## Tuning the mean nearest-neighbour distance of GaIn2P3 (P3m1) by biaxial strain in the (0001) plane

This search looks for the biaxial strain in the (0001) plane at which GaIn2P3 (P3m1) has a mean nearest-neighbour distance of 2.462 Å, within 0.001 Å. Each run uses PBEsol in VASP 6.6.1. Runs are available only at 0, +0.5, +1 and +1.5 %.

At 0 %, the first run gives 2.447 Å. The last result was too low. The next setting was chosen on the side indicated by a known effect. That effect is that stretching a crystal usually moves its atoms apart. With +0.5 %, the value is 2.452 Å.

A linear estimate from the last two runs puts the target near +1.50 %. The closest setting is +1.5 %, which gives 2.462 Å. This is within the tolerance of the target, so the search stops.